Runs with rVV10 in the unnamed plane-wave code determine the share of Te replaced by Se at which PtMo3Te8 (Pmm2) has a density of 7.50 g/cm³, within 0.02 g/cm³. Runs are possible at 0, 37.5, 50, 75 and 100 % only.

Starting at 50 %, the calculation gives 7.45 g/cm³.

Too low so far. Since one run cannot show the direction, the search tries 37.5 % next, which gives 7.51 g/cm³.

This meets the target of 7.50 g/cm³ within the tolerance, so no further run follows.